Which pressure gives Li2AuSn (F-43m) a density of 8.520 g/cm³, within 0.030 g/cm³? We find out by calculation with PET-OMat-S in UPET 0.3.1. Runs are available only at 0, 1.5, 3, 4.5 and 6 GPa.

First run: at 0 GPa, the result is 7.842 g/cm³. At this point the value is too low. A known fact helps here: pressure raises the density. It points the search toward 1.5 GPa. The value for 1.5 GPa is 8.037 g/cm³. Right direction, not yet far enough. The run at 3 GPa yields 8.215 g/cm³. Draw a straight line through the last two results. It meets the target near 5.6 GPa. We run the nearest setting, 6 GPa, and get 8.536 g/cm³. This meets the target within the tolerance. The search took four runs.